The task is to find which of 14 vanadium-doped crystals comes to a maximum gap near the Fermi level of 1.66 eV, allowing 0.10 eV. The candidates are calculated with PBEsol in VASP, one at a time.

For each candidate, the distance to the site's neighbours has been calculated before, and the values are given in the table below.

| candidate | crystal structure | defect | mean distance to neighbours (Å) |
|---|---|---|---|
| Li2WO4 | spinel | V-doped, cell of 28 atoms | 1.721 |
| TiPtSn | half-Heusler | V-doped, cell of 24 atoms | 2.656 |
| ZrSeS2 | – | V-doped, sheet, cell of 32 atoms | 2.558 |
| Ti2CdSnO6 | R3 | V-doped, cell of 40 atoms | 2.114 |
| K2WO4 | C2/m | V-doped, cell of 28 atoms | 1.716 |
| KAlGeO4 | P31c | V-doped, cell of 42 atoms | 1.782 |
| TiO2 | Pnnm | V-doped, −1.2% biaxial strain in the (100) plane, cell of 24 atoms | 1.913 |
| ZrHfTi2O8 | Imm2 | V-doped, cell of 36 atoms | 1.946 |
| Hf2SiGeO8 | I-4 | V-doped, cell of 24 atoms | 2.098 |
| Ba2ZrHfO6 | P4/mmm | V-doped, cell of 40 atoms | 1.984 |
| BPO4 | I-4 | V-doped, cell of 30 atoms | 1.705 |
| NaLiGeTeO6 | R3 | V-doped, cell of 40 atoms | 1.928 |
| WMoO6 | Cmcm | V-doped, cell of 32 atoms | 1.828 |
| HfTi3O8 | P2/m | V-doped, cell of 24 atoms | 1.944 |

Among vanadium-doped crystals, the maximum gap near the Fermi level has mostly been found to decrease as the distance to the site's neighbours becomes larger in earlier results, so this helped decide which candidate to try next. Starting with V-doped Li2WO4, the maximum gap near the Fermi level comes out as 3.83 eV. Since the result is above the target, a crystal with a larger distance to the site's neighbours is chosen next. This is V-doped Ti2CdSnO6, whose distance to the site's neighbours is 2.114 Å, and it gives 0.78 eV. A linear estimate points to a distance to the site's neighbours of about 2.001 Å. Among the remaining crystals, V-doped Ba2ZrHfO6 is closest (1.984 Å). For it, 1.71 eV is found. This is within the tolerance of the target, so this crystal is the one that was looked for.